Determination of the biaxial strain in the (0001) plane that yields a prescribed band gap in ZnSiN2 (R3m)

Calculations with PBEsol+D3(BJ) in GPAW 26.7.0 are used to find the biaxial strain in the (0001) plane for which ZnSiN2 (R3m) attains a band gap of 0.76 eV, to within 0.01 eV. The geometries used here had been obtained beforehand by relaxation with PBE+D3(BJ). The settings considered here are restricted to -1.5, -0.75, 0, +0.75 and +1.5 %.

A first calculation at 0 % gives 0.70 eV.

This value is too low, and a single run does not show in which direction to proceed, so a second run is made at −0.75 %. It gives 0.76 eV.

With this value, the target of 0.76 eV is met within the tolerance, so the search was ended after two runs.